### How the pressure controls the minimum direct gap of Ba3Ti2PbO9 (Amm2)

The question here is at which pressure the minimum direct gap of Ba3Ti2PbO9 (Amm2) reaches 2.3 eV, within 0.1 eV, and we answer it with mBJ calculations in VASP 6.6.1. The starting point is a set of structures relaxed with PBE, a different method from the one behind these results. Now, runs can be done at 0, 4, 8 and 16 GPa, but not at any other setting.

The first run is at 16 GPa, and it comes out at 3.1 eV. The first run lay at the limit of the available settings, and its value is too high. Of the settings left, 8 GPa is taken next. The result is 2.7 eV. The linear estimate from the last two runs is about 0.0 GPa. We take 0 GPa, as close as we can get, which gives 2.3 eV. So we have hit the target of 2.3 eV within the tolerance, and it took three runs in total.